## Memo: which of the crystals that contain potassium meets the wanted formation energy

Goal: among 11 crystals that contain potassium, find one with a formation energy of -0.5379 eV/atom within 0.1000 eV/atom. The formation energy is computed with r2SCAN in VASP for one candidate after another. Earlier calculations give the volume per atom for each candidate, as follows.

```
candidate         structure  volume per atom (Å³)
K2MgF4               I4/mmm                14.611
RbK2BiCl6             Fm-3m                37.983
K6NbVSe8                 R3                31.994
KLaHf2O6             P4/mmm                13.695
KHfTiBiO6             F-43m                12.727
KScPBr                  R3m                26.709
CsKNa2Au4              Pmmm                27.420
KAgGeF6               F-43m                16.546
CsKS2                 P-62m                35.814
KTaO3      cubic perovskite                12.761
K4MgAsP                 R3m                37.725
```

Among crystals that contain potassium, a larger volume per atom has mostly gone with a higher formation energy in earlier results, so I chose the next candidate on that basis.

Starting with KScPBr, I obtain a formation energy of -1.5140 eV/atom. That is too low, so the next candidate should have a larger volume per atom. I chose K4MgAsP, whose volume per atom is 37.725 Å³. It gives -0.5096 eV/atom. This crystal meets the criterion, so I stopped after two runs.